At which biaxial strain in the (001) plane does the in-plane stress of NbWMoSi6 (Fmm2) reach 9.702 GPa, give or take 1.000 GPa? Calculations with PET-MAD-S 1.6 in UPET 0.3.1 can answer that. The possible settings are -2.4, -1.2, +1.2 and +2.4 %. Runs at other values are not an option.

We start at -1.2 % and get -6.141 GPa. Physics gives a clear hint here, since more stretching needs more tensile stress. As the value so far is too low, the next step is +1.2 %, which yields 5.452 GPa. The linear estimate from the last two runs is about +2.1 %. The nearest setting to that is +2.4 %, and the run there gives 10.325 GPa. This is close enough to the target of 9.702 GPa, and the search stops.